### ZnGeO3 (R-3): finding the strain along [1-100] under uniaxial stress that gives a chosen band gap

Using PBE in Quantum ESPRESSO 7.5, I searched for the strain along [1-100] under uniaxial stress that brings the band gap of ZnGeO3 (R-3) to 2.08 eV, within 0.01 eV. The settings are limited to -2, -1, 0, +1 and +2 %, so any run has to use one of them.

The first run, at 0 %, gave 2.13 eV. The result lies above the target, but one run says nothing about the direction, so I added a run at −1 %. That gave 2.15 eV. A linear estimate from the last two runs points to about +2.5 %. I used +2 %, the closest available setting, and it gave 2.03 eV. Following a straight line through the last two runs leads to about +0.7 %. The nearest available setting, +1 %, gave 2.08 eV. Since this lies within the tolerance, no further runs were needed. The search took four runs in total.